At which pressure does the lattice parameter c of Mg5ZnO6 (Cmmm) come to 4.181 Å, within 0.003 Å? This is determined with PBEsol in VASP. No settings other than 0, 2.5, 5 and 7.5 GPa were considered in the runs.

The search is started at 0 GPa, which gives 4.221 Å.

So far the value is too high. 5 GPa is tried next, since pressure usually shortens the lattice parameters. It gives 4.181 Å. With this, the tolerance is satisfied. In total, two runs were made.